The aim is to find the biaxial strain in the (001) plane at which the band gap of Sr3CaSe4 (Cmmm) reaches 2.156 eV, within 0.008 eV. Calculations with PBE in Elk 10.4.9 are used to answer this. Calculations are available only at the settings -2.4, -1.6, -0.8 and 0 %.

Starting at 0 %, the calculation produces 2.200 eV. First run: extreme setting, value too high. Only the settings on one side remain, so -1.6 % comes next. Result: 2.098 eV. A straight line fitted to the previous two runs crosses the target at about -0.69 %. The next calculation uses the closest available setting, -0.8 %, and yields 2.152 eV. The result falls within the tolerance, which ends the search after three runs.